## Search for a target change in volume per atom among oxygen-doped crystals that contain nitrogen

Among 16 oxygen-doped crystals that contain nitrogen, one with a change in volume per atom of 0.54 % within 0.06 % is sought. Candidates are calculated one after another using MACE-MPA-0 in MACE. Each candidate's distance to the site's neighbours has been determined in earlier calculations. The values are as follows.

```
candidate   crystal structure                                                                defect  mean distance to neighbours (Å)
Sc4InN5                  R-3m                                             O-doped, cell of 30 atoms                             2.34
Mg4HfN4                 P-43m                                             O-doped, cell of 36 atoms                             2.17
HfTiCN                   P4mm                                             O-doped, cell of 32 atoms                             2.26
ZrHfNbN3                 Imm2                                             O-doped, cell of 30 atoms                             2.42
GaN                  wurtzite  O-doped, −0.75% biaxial strain in the (0001) plane, cell of 36 atoms                             2.04
BaNa4N2              I4_1/amd                                             O-doped, cell of 28 atoms                             2.19
Ge2SiN4                 I-42d                                             O-doped, cell of 28 atoms                             1.94
Ba3NaN               P6_3/mmc                                             O-doped, cell of 30 atoms                             2.79
Sc3GeN2              P6_3/mmc                                             O-doped, cell of 36 atoms                             2.28
Ta2Nb3CN4                P3m1                                             O-doped, cell of 40 atoms                             2.28
YScN2                  P4/mmm                                             O-doped, cell of 32 atoms                             2.42
YSc2AlN4                   Cm                                             O-doped, cell of 32 atoms                             2.33
Al2In2PN3                  Cm                                             O-doped, cell of 32 atoms                             1.86
AlIn2N3                  P3m1                                             O-doped, cell of 36 atoms                             2.24
Sc3Ga2InN6                 Cm                                             O-doped, cell of 24 atoms                             2.28
ZrTiN2                   R-3m                                             O-doped, cell of 32 atoms                             2.29
```

The choice of candidates rests on a trend seen in earlier results for oxygen-doped crystals that contain nitrogen, where a larger distance to the site's neighbours mostly comes with a smaller change in volume per atom. The search begins with O-doped Ge2SiN4, whose change in volume per atom comes out as 1.18 %. This is too high, so a crystal with a larger distance to the site's neighbours is taken next: O-doped Mg4HfN4, whose distance to the site's neighbours is 2.17 Å. It gives 0.58 %. With its result inside the tolerance, this crystal is the one sought, and no further candidates are examined.